A sequence of runs with PET-OMAD-S+D3(BJ) in UPET is carried out to identify the pressure at which the volume per atom of Al2O3 (R-3c) equals 8.308 Å³ within 0.010 Å³. The settings considered here are restricted to 0, 2, 4 and 6 GPa.

The search is begun at 0 GPa, where 8.442 Å³ is found. It is known that pressure lowers the volume per atom. With the current value too high, the calculation was therefore repeated at 4 GPa, which yielded 8.309 Å³. The result is therefore sufficiently close to the target of 8.308 Å³, and no further runs were needed.